The task is to identify which of 13 films with (11-20) faces has an electron affinity of 4.452 eV, within 0.070 eV. The electron affinity is calculated with PW91 in VASP, one candidate at a time. The calculations were performed on structures that had been relaxed with PBE beforehand. Values of the band gap from earlier calculations are listed below for all candidates.

| candidate | crystal structure | film | band gap (eV) |
|---|---|---|---|
| SnPb2Se2S(11-20) | P3m1 | 8.6 Å | 1.0 |
| ZnCdTe2(11-20) | R3m | 4.5 Å | 2.1 |
| SnGeSiC(11-20) | P3m1 | 7.5 Å | 0.2 |
| Sn5Se3S2(11-20) | R-3m | 8.4 Å | 0.9 |
| ZnCdO2(11-20) | R3m | 6.9 Å | 0.9 |
| Hg2PBr(11-20) | R3m | 6.5 Å | 1.8 |
| TiSiC2(11-20) | P3m1 | 8.0 Å | 0.7 |
| GaInSbAs(11-20) | R3m | 6.6 Å | 0.3 |
| ZnSnO3(11-20) | R3c | 10.7 Å | 0.8 |
| LiAlO2(11-20) | R-3m | 12.7 Å | 3.6 |
| Si2Sn(11-20) | P3m1 | 4.1 Å, H-capped | 2.0 |
| SiC2(11-20) | P3m1 | 5.9 Å | 0.4 |
| CaCd2As2(11-20) | P-3m1 | 8.9 Å | 0.4 |

Earlier results for films with (11-20) faces show that those with a larger band gap mostly have a smaller electron affinity. This guides the choice of candidates.

The first calculation, for Hg2PBr(11-20), gives 3.972 eV.

The value is below the target. A smaller band gap is therefore sought, and SnPb2Se2S(11-20) (1.0 eV) is calculated next, giving 3.532 eV.

Against the expected tendency, SnPb2Se2S(11-20) gives a value further from the target. This shows that the band gap alone does not determine the outcome, and the search proceeds. As the result falls short of the target, the next candidate should have a smaller band gap. SnGeSiC(11-20), at 0.2 eV, is chosen and yields 4.434 eV.

The search among the crystals is therefore complete, with this crystal meeting the target of 4.452 eV.